Finding the pressure at which GaB5P3N3 (P3m1) reaches a target volume per atom

At which pressure does the volume per atom of GaB5P3N3 (P3m1) come to 9.613 Å³, within 0.020 Å³? Calculations with rev-vdW-DF2, run in VASP 6.6.1, are used to settle this. The available settings are 0, 1.5, 3 and 4.5 GPa, and runs at any other setting are not possible.

At 0 GPa, the starting point, the result is 9.873 Å³.

The value obtained so far is too high. Because pressure lowers the volume per atom, the search moves to 1.5 GPa, which gives 9.737 Å³.

A straight line through the last two runs reaches the target at about 2.9 GPa. The nearest available setting is 3 GPa, which gives 9.616 Å³.

This result lies within the tolerance around the target of 9.613 Å³, so the search stops here after three runs.